Calculations with LDA, performed in VASP 6.6.1, are used to locate the strain along [001] under uniaxial stress at which MgCdTe2 (P4/mmm) has a volume per atom of 25.71 Å³, within 0.01 Å³. Calculations are available only at the following settings: -1.5, -1, -0.5 and 0 %.

The search begins at 0 %, where the result is 25.83 Å³.

It is well established that stretching a crystal usually gives it more volume. As the current result was too high, the setting -1 % was the sensible next choice, and it returned 25.71 Å³.

The value is acceptably close to 25.71 Å³, and no further runs are required.